To identify which of 13 crystals that contain zinc reaches an effective hole mass of 0.328 mₑ within 0.040 mₑ, the effective hole mass is calculated candidate by candidate with PBE as implemented in Quantum ESPRESSO.

The following table lists the candidates together with their minimum direct gap, taken from earlier calculations.

| candidate | minimum direct gap (eV) |
|---|---|
| Mg3Zn2CdS6 (P3m1) | 1.90 |
| ZnCdHgS3 (P3m1) | 0.46 |
| MgZn3SeS3 (R3m) | 1.58 |
| LaZnPO (P4/nmm) | 0.64 |
| Y2ZnO4 (R3m) | 2.33 |
| Zn2TeSe (P-4m2) | 0.85 |
| Zn2Cd2Te3Se (R3m) | 0.44 |
| BaZn4Pb7S12 (Pm) | 1.61 |
| MgZn4O5 (R-3m) | 1.27 |
| Zn2GeSnN4 (Pc) | 0.71 |
| ZnGa2Se4 (I-4) | 1.39 |
| MgZn4O5 (I-4m2) | 1.05 |
| ZnSe (zinc blende) | 1.14 |

Earlier results indicate that, within crystals that contain zinc, the effective hole mass mostly rises with the minimum direct gap: those with a larger minimum direct gap have a larger effective hole mass. The search was directed on this basis. A value of 0.638 mₑ is found for the first candidate, Mg3Zn2CdS6. The result lies above the target. Accordingly, BaZn4Pb7S12, whose minimum direct gap of 1.61 eV is smaller, is calculated next and gives 0.377 mₑ. The last two results, joined by a straight line, indicate a minimum direct gap of approximately 1.56 eV. The candidate closest to this, MgZn3SeS3 (1.58 eV), gives 0.411 mₑ. Contrary to expectation, the calculation of MgZn3SeS3 moves the result away from the target. The minimum direct gap is thus not all that counts, and the search is continued. To lower the result, a crystal with a smaller minimum direct gap is selected: ZnGa2Se4 (1.39 eV). Its calculation yields 0.314 mₑ. This crystal is therefore the one that was sought, and the search was concluded after four runs.